The aim is to find the pressure at which AlBPN (P3m1) has a minimum direct gap of 1.335 eV to within 0.008 eV, using PBEsol in GPAW 26.7.0. Calculations can only be run at the following settings: 0, 2, 4 and 8 GPa.

We started at 0 GPa, which gives 1.247 eV. Starting from an extreme setting gave a value below the target. That leaves only the settings on one side, and 2 GPa comes next, at 1.290 eV. From the last two runs, a linear estimate gives roughly 4.1 GPa. The run at 4 GPa, the closest available, yields 1.330 eV. That falls within the tolerance, which ends the search after three runs.